The question is which of 13 crystals that contain magnesium has an elastic constant C13 of 38.2 GPa, within 3.0 GPa. The elastic constant C13 is calculated for one candidate at a time with MACE-MPA-0 in MACE.

Listed below is the formation energy of every candidate, as obtained in earlier calculations.

| candidate | formation energy (eV/atom) |
|---|---|
| MgZnSe2 (R3m) | -0.9800 |
| Ba2Li2Mg2O5 (P-3m1) | -2.2570 |
| MgTiAl2O6 (P4/mmm) | -2.4829 |
| MgSnSe2 (P4/mmm) | -0.7579 |
| MgZn4SeS4 (R3m) | -0.9047 |
| MgZn2Cu2O5 (R3m) | -1.3778 |
| Sr2Mg3As2O2 (I4/mmm) | -1.7284 |
| Mg6ZnS7 (R-3m) | -1.2938 |
| MgHgGe2As4 (I-4) | -0.1058 |
| Li2MgC2O6 (R-3) | -2.1100 |
| Ca2MgP2O8 (R-3m) | -2.8624 |
| Li7Mg (P-6m2) | -0.0143 |
| MgZn2GeO4 (P3m1) | -1.6743 |

In earlier results for crystals that contain magnesium, the elastic constant C13 is mostly lower where the formation energy is higher. This is used to choose the next candidate.

Starting with MgZn2GeO4, the calculation gives 57.3 GPa.

The value lies above the target, so the search turns to a higher formation energy and takes Mg6ZnS7, at -1.2938 eV/atom. This gives 37.1 GPa.

Here the search stops, since this crystal meets the target within the tolerance.